For K3CO3F (R-3c), the question is which biaxial strain in the (10-10) plane gives a strain normal to the plane of 0.88 %, within 0.20 %. Calculations with PBE, run in Quantum ESPRESSO, are used to answer it. Keep in mind that runs exist only for -2, -1, +1 and +2 %, so the answer must be one of these settings.

The first run, at -2 %, gives 1.87 %. Because a crystal that is stretched in a plane usually gets thinner across it, a result that is too high tells us which side to search on. The next run uses +1 % and gives -0.89 %.

A linear estimate from the last two results puts the target near -0.9 %. We run the closest available setting, -1 %, and obtain 0.86 %. The run at -1 % gives 0.86 %, which meets the target. In total the search needed three runs.

The table below lists every run described above, in the order in which it was carried out.

```
strain (%)  normal strain (%)
-2                       1.87
1                       -0.89
-1                       0.86
```